Calculations with GFN1-xTB in tblite are used to find the biaxial strain in the (100) plane at which W4Se5S3 (Cm) attains a mean nearest-neighbour distance of 2.471 Å, to within 0.001 Å. Calculations are available only at the settings -1.5, -0.75, 0, +0.75 and +1.5 %.

The search begins at 0 %, where the result is 2.461 Å. Physical reasoning fixes the next step. The present value is too low, and stretching a crystal usually moves its atoms apart, so the search continues with +0.75 %, giving 2.466 Å. By a linear estimate through the last two points, the target lies at about +1.50 %. The next run therefore uses +1.5 % and gives 2.471 Å. With the result inside the tolerance, the search is complete after three runs.